At which biaxial strain in the (010) plane does the volume per atom of WMoSe3S (Pmn2_1) reach 19.310 Å³, within 0.030 Å³? Calculations with PBE+D3(BJ) in GPAW 26.7.0 answer this. We can run the calculation at -1, -0.5, 0, +0.5 and +1 % only.

We begin at 0 % and get 19.161 Å³. The current value is too low. Physics tells us that stretching a crystal usually gives it more volume. This points to +1 %, which gives 19.473 Å³.

The last two runs give a straight line. It reaches the target at about +0.48 %. We run at +0.5 %, the nearest setting, and get 19.316 Å³. The value lies within the tolerance, so we stop.